**Searching crystals of space group I-4 for a crystal with a wanted formation energy**

Using the unnamed code with r2SCAN, we calculate the formation energy of 12 crystals of space group I-4, one at a time, until one reaches −0.55 eV/atom within 0.08 eV/atom. From earlier calculations, the candidates have the following values of volume per atom.

```
candidate	volume per atom (Å³)
LiAl2AgS4	20.529
Al4GaAs5	22.862
SrCaTiPbO6	12.861
ZnCu2PbSe4	23.916
AgSiBO4	11.207
ZnCdGe2P4	21.162
GaAg2BS4	18.776
ZrZnCu2Se4	23.096
CdCuAgGeTe4	30.373
LiAl2AgSe4	23.900
CuAgHgSiTe4	29.714
LiAl2AgTe4	30.392
```

Earlier results for crystals of space group I-4 show that those with a larger volume per atom mostly have a higher formation energy, which guides our choice among them.

CuAgHgSiTe4 comes first, and its formation energy is −0.14 eV/atom. The value is above the target. The next candidate should have a smaller volume per atom. ZnCu2PbSe4 has 23.916 Å³, and it gives −0.41 eV/atom. Fitting a straight line to the last two results gives a volume per atom near 20.910 Å³. Running ZnCdGe2P4, at 21.162 Å³, yields −0.22 eV/atom. For ZnCdGe2P4, the value went the wrong way despite its volume per atom, which shows that other factors matter too. The search goes on. To bring the value down, the search moves to a smaller volume per atom and takes GaAg2BS4 (18.776 Å³), which gives −0.50 eV/atom. That matches the target of −0.55 eV/atom, so this is the crystal sought.